Which of 13 films that contain aluminium has an ionisation energy of 5.849 eV, within 0.050 eV? The candidates were calculated one at a time with r2SCAN in VASP to answer this.

Previous calculations supply the mean nearest-neighbour distance for all candidates, listed in the table that follows.

| candidate | crystal structure | film | mean nearest-neighbour distance (Å) |
|---|---|---|---|
| AlIn2Sb2As(010) | Imm2 | 6.6 Å | 2.67 |
| Al2InSb3(100) | Imm2 | 4.4 Å | 2.65 |
| AlIn2SbP2(11-20) | P-3m1 | 3.8 Å | 2.48 |
| Sc3AlInN5(010) | Imm2 | 4.5 Å | 2.14 |
| Al4GaAsP4(010) | Cm | 5.8 Å | 2.34 |
| AlGa3InP5(11-20) | R3m | 5.9 Å | 2.35 |
| Al2PN(010) | Cm | 10.4 Å | 1.97 |
| AlGaInAs3(11-20) | P3m1 | 4.2 Å | 2.43 |
| Al2GaInSb4(010) | Cm | 4.4 Å | 2.64 |
| Al2O3(11-20) | R3m | 6.0 Å | 1.77 |
| AlInTl2Se4(100) | I-42m | 12.0 Å | 2.66 |
| AlGa5N6(10-10) | P31m | 9.5 Å | 1.89 |
| Al2InP3(100) | Imm2 | 5.9 Å | 2.37 |

The choice of candidates was guided by a trend seen earlier for films that contain aluminium: where the mean nearest-neighbour distance is larger, the ionisation energy is mostly lower.

The first calculation, for Sc3AlInN5(010), gives an ionisation energy of 4.041 eV. As the result falls short of the target, Al2O3(11-20), with a smaller mean nearest-neighbour distance of 1.77 Å, is calculated next and gives 6.916 eV. Drawing a straight line through the last two points gives a mean nearest-neighbour distance of roughly 1.91 Å for the target, and the nearest remaining candidate, AlGa5N6(10-10) (1.89 Å), yields 6.108 eV. The two most recent results, joined by a straight line, point to a mean nearest-neighbour distance near 1.93 Å, and Al2PN(010), with 1.97 Å the closest of those left, gives 5.862 eV. This is the crystal the search was looking for, so no further candidates were examined.